## Setting the Fermi velocity of MnB2 (P6/mmm) through the biaxial strain in the (11-20) plane

The task is set for MnB2 (P6/mmm). At which biaxial strain in the (11-20) plane does its Fermi velocity come to 5.10 ×10⁵ m/s, within 0.01 ×10⁵ m/s? Calculations with PBE in the unnamed plane-wave code are used to answer this. Calculations can be carried out at -3.6, -2.4, -1.2 and 0 %, and at no other settings.

The starting point is −1.2 %. There, 4.95 ×10⁵ m/s is found.
This is too low. From one run, the direction is not known. So a second run is made at 0 %. It gives 4.82 ×10⁵ m/s.
From a linear estimate, the target is expected near −2.6 %. So −2.4 % is used, as the closest setting. The result is 5.05 ×10⁵ m/s.
The step went the right way. It fell short, so −3.6 % is taken next. It gives 5.11 ×10⁵ m/s.
This is within the tolerance, and the search ends.
Interpolated between runs, the exact value 5.10 ×10⁵ m/s would lie at about −3.40 %.